Which of these 13 crystals that contain oxygen has a bulk modulus of 86 GPa, within 6 GPa? I calculate the bulk modulus one candidate at a time, with SevenNet-0 in SevenNet.

Each candidate's formation energy, taken from earlier calculations, is shown below.

| candidate | structure | formation energy (eV/atom) |
|---|---|---|
| LaAl2BiO6 | P-3m1 | -2.54 |
| ZnCdSiGeO6 | R3 | -1.79 |
| Sr2TiNbO6 | P4/mmm | -2.99 |
| Sn6O | P-31m | -0.20 |
| Y4TaNb2SbO16 | C2 | -2.99 |
| Cd4SiSnO8 | C2/m | -1.48 |
| ZnAgPO4 | I-4 | -1.64 |
| ZrTi2TaO8 | Cmm2 | -3.06 |
| MgZrAl2O6 | P4/mmm | -2.66 |
| LuYAl2O6 | P-3m1 | -3.31 |
| Ba2CaNb4PbO12 | I4/mmm | -2.57 |
| Rb2Al2BiSbO7 | P3m1 | -2.13 |
| Zr2HfSiO8 | C222 | -3.13 |

My choice follows earlier results for crystals that contain oxygen, in which the bulk modulus is mostly lower where the formation energy is higher.

Starting with ZrTi2TaO8: 196 GPa. That is above the target. Next is Cd4SiSnO8, with a higher formation energy of -1.48 eV/atom. Result: 129 GPa. The last two results, joined by a straight line, point to a formation energy of about -0.47 eV/atom. I pick Sn6O, at -0.20 eV/atom, and get 67 GPa. The search did not find the crystal. I expect its formation energy to be between -1.48 eV/atom and -0.20 eV/atom, given the results so far and the rule that guided the search. No untried candidate lies in that window. The nearest was Sn6O, at 67 GPa.